A search among crystals of space group R3m for a given longitudinal speed of sound

The goal was to identify which of 9 crystals of space group R3m has a longitudinal speed of sound of 3.058 km/s to within 0.080 km/s. For this purpose, the longitudinal speed of sound was calculated with PET-OMat-S in UPET, one candidate after another.

As a guide to the search, the table below lists the mean atomic mass of each candidate, which is already known.

| candidate | mean atomic mass (u) |
|---|---|
| ZnHgTeSe | 118.1 |
| ZnCd3Te3Se | 108.0 |
| HfNbSiC | 77.9 |
| Si2Ge2Sn | 64.0 |
| AgAuI2 | 139.7 |
| Mg3Hg2Se3S2 | 77.5 |
| SrTiNi2Bi2 | 111.8 |
| GeSnTeS | 87.8 |
| Sr3VMnO8 | 38.2 |

Earlier results for crystals of space group R3m link a higher mean atomic mass to a lower longitudinal speed of sound in most cases, and this tendency served as a guide in choosing among them.

The initial calculation, for ZnCd3Te3Se, gives 3.270 km/s. This is above the target, so we turned to a crystal with a higher mean atomic mass, namely SrTiNi2Bi2 (111.8 u), which gives 3.609 km/s. Against the rule of thumb, SrTiNi2Bi2 yields a value further from the target, so the mean atomic mass alone cannot account for the trend. We continued with the candidates still left. As the value lies above the target, the search continued with ZnHgTeSe, which has a higher mean atomic mass of 118.1 u and gives 3.110 km/s. The crystal thus meets the target of 3.058 km/s within the tolerance and is the one the search was aimed at.